The task is to find which of 9 crystals that contain sodium has an effective electron mass of 0.385 mₑ, within 0.050 mₑ. The effective electron mass is calculated one candidate at a time with LDA in Quantum ESPRESSO. The structures were not relaxed with the same method. That step had been done with PBEsol beforehand.

The table below lists the minimum direct gap for each candidate, as known from earlier calculations.

| candidate | structure | minimum direct gap (eV) |
|---|---|---|
| NaLaSe2 | R-3m | 2.54 |
| NaIn2AgS4 | C2/m | 0.86 |
| NaCNO | R3m | 4.36 |
| NaCO2 | P2_1/c | 3.36 |
| NaTlO2 | R-3m | 0.69 |
| CsNaH2 | R-3m | 2.13 |
| NaSbTeSe | R3m | 1.19 |
| Cs2NaYCl6 | Fm-3m | 4.93 |
| KNaTe | P4/nmm | 1.82 |

Among crystals that contain sodium, a larger minimum direct gap has mostly gone with a larger effective electron mass in earlier results. I used that to guide the choice.

The search begins with NaSbTeSe. Its effective electron mass is 0.139 mₑ. The result is below the target. I therefore moved to a crystal with a larger minimum direct gap, namely KNaTe (1.82 eV), which gives 0.207 mₑ. A straight line through the last two results puts the target at a minimum direct gap of about 3.47 eV. Of the crystals left, NaCO2 comes nearest (3.36 eV), and it gives 2.868 mₑ. A linear estimate from the last two runs gives a minimum direct gap of roughly 1.92 eV. The nearest crystal still available is CsNaH2 (2.13 eV), with a result of 0.487 mₑ. So the search ends here with no hit. It is worth seeing how that conclusion is reached. The results and the guiding rule together say the wanted crystal should have a minimum direct gap between 1.82 eV and 2.13 eV, and when I checked the candidates we had not run yet, none of them fell between those values. The closest result was CsNaH2's, at 0.487 mₑ.